At which biaxial strain in the (001) plane does B2AsN (P-4m2) reach a mean nearest-neighbour distance of 1.7987 Å, within 0.0008 Å? We answer that by running r2SCAN calculations in the unnamed plane-wave code. The runs are limited to 0, +0.5, +1 and +1.5 %, with nothing in between.

We start at 0 % and get 1.7819 Å.

So far the result is too low. The physics helps here: stretching a crystal usually moves its atoms apart. Following that, we pick +0.5 %, which comes out at 1.7875 Å.

A straight line through the last two runs hits the target at about +1.50 %. The nearest setting we can use is +1.5 %, which gives 1.7986 Å.

This result meets the target within the tolerance, and with three runs made, we're finished.